Finding the biaxial strain in the (110) plane at which PbSe (rock salt) has the wanted volume per atom

We want to find the biaxial strain in the (110) plane at which the volume per atom of PbSe (rock salt) comes to 27.60 Å³, to within 0.09 Å³, using PBEsol calculations in VASP. We can run the calculation at -2.4, -1.2, 0, +1.2 and +2.4 %, but not at settings between these values.

At +1.2 %, the starting point, the result is 28.84 Å³. Our current value was too high. Physics helps here: stretching a crystal usually gives it more volume. That fixes the side of the next setting, −1.2 %, and the run there gave 27.99 Å³. From a linear estimate through the last two points, the target lies near −2.3 %. We ran the closest available setting, −2.4 %, and obtained 27.56 Å³. This result is inside the tolerance, so the search is complete.